This entry seeks, among 12 films with (001) faces, one with an ionisation energy of 4.901 eV, within 0.080 eV. The ionisation energy is calculated for one candidate at a time with r2SCAN in VASP 6.6.1. All structures were first relaxed with PBEsol. From earlier calculations, the band gap of every candidate is already known:

```
candidate      crystal structure                     film  band gap (eV)
PbTe(001)              rock salt                    9.7 Å           1.01
CaTiO3(001)                 Pnma                    8.0 Å           2.71
MgS(001)               rock salt                    7.8 Å           3.45
SnO2(001)                 rutile                    9.6 Å           1.08
Na3PTeS3(001)                  –  14 Å, Te at the surface           2.00
TeO2(001)               P4_12_12                    9.3 Å           2.67
CrO2(001)               P4_2/mnm                    5.8 Å           1.03
OsSe2(001)                  Pa-3                    8.9 Å           0.40
PtSb2(001)                  Pa-3                   12.9 Å           0.19
Si3Ge2(001)                 C2/m         16.0 Å, H-capped           1.18
GaN(001)               rock salt                   10.6 Å           0.35
TiGe2O6(001)                  C2                    5.8 Å           2.83
```

For films with (001) faces, earlier results show that the ionisation energy is mostly higher where the band gap is larger. This rule guides which candidate comes next.

1. A first calculation, for CrO2(001), yields 6.737 eV.
2. Since the result exceeds the target, PtSb2(001) follows, its band gap being smaller at 0.19 eV. The result is 4.755 eV.
3. Linear estimate: a band gap near 0.25 eV. The closest remaining candidate is GaN(001), at 0.35 eV, with a result of 4.772 eV.
4. The value is below the target. A candidate with a larger band gap, OsSe2(001) at 0.40 eV, gives 4.910 eV.

That value meets the target of 4.901 eV, so this crystal is the one looked for.